The task is to pick from 13 crystals of space group Pm that contain sulfur one whose Debye temperature is 133.13 K, to within 10.00 K. I run MACE-MPA-0 calculations in MACE 0.3.16 for one candidate after another. From earlier calculations, the candidates have the following mean nearest-neighbour distances.

| candidate | mean nearest-neighbour distance (Å) |
|---|---|
| Zr3Si4SnS2O14 | 1.758 |
| MgCd5Se3S3 | 2.574 |
| MgHg5Se3S3 | 2.593 |
| Ca4Se3SO12 | 1.826 |
| Lu4S3O3 | 2.293 |
| Mg3Zn4CdS8 | 2.394 |
| In4Te2SeS | 2.725 |
| Cd8Te3Se2S3 | 2.666 |
| Y2Tl2S3O | 2.636 |
| MgZnCd2SO3 | 2.112 |
| MgZn5Se3S3 | 2.411 |
| Ga4Te2SeS | 2.486 |
| Fe2TeSeS2 | 2.304 |

I choose using a trend from earlier results for crystals of space group Pm that contain sulfur: where the mean nearest-neighbour distance is larger, the Debye temperature is mostly lower.

1. First I calculate Mg3Zn4CdS8: 313.97 K.
2. To bring the value down I need a larger mean nearest-neighbour distance, so I calculate In4Te2SeS (2.725 Å) and find 136.66 K.

With this I have found the crystal for the target of 133.13 K after two runs.